**The formation energy across crystals that contain zinc and the choice of a candidate**

The task is to identify, among 9 crystals that contain zinc, a crystal whose formation energy equals -0.307 eV/atom within 0.050 eV/atom. Calculations are performed with MS0 in VASP for one candidate at a time. Earlier calculations provide the mean nearest-neighbour distance for every candidate, and these values are collected in the table below.

```
candidate            mean nearest-neighbour distance (Å)
Na2ZnSnSe3S (Cm)                                   2.563
Zn2HgS3 (R3m)                                      2.370
CsZn4AsP2 (P4/mmm)                                 2.602
Sc3ZnO (Pm-3m)                                     2.366
CsZn4Bi2As (P4/mmm)                                2.849
MgZn2S3 (R3m)                                      2.360
Mg3Zn2O5 (R-3m)                                    2.106
CsZn4AsN2 (P4/mmm)                                 2.332
CsZn4Sb2As (P4/mmm)                                2.819
```

Since earlier results for crystals that contain zinc show a higher formation energy mostly accompanying a larger mean nearest-neighbour distance, this relation serves as a guide in the search.

1. The calculation for Mg3Zn2O5, the first candidate, yields -2.296 eV/atom.
2. Because the last result is too low, we move to CsZn4Bi2As, whose mean nearest-neighbour distance of 2.849 Å is larger. The calculation yields -0.108 eV/atom.
3. From the last two results on a straight line, the target lies at about 2.781 Å in mean nearest-neighbour distance. The run on CsZn4Sb2As (2.819 Å) gives -0.187 eV/atom.
4. To bring the value down toward the target, a crystal with a smaller mean nearest-neighbour distance is chosen next: CsZn4AsP2, at 2.602 Å, which gives -0.286 eV/atom.

With this value inside the tolerance, the crystal sought has been found, and the search ends after four runs.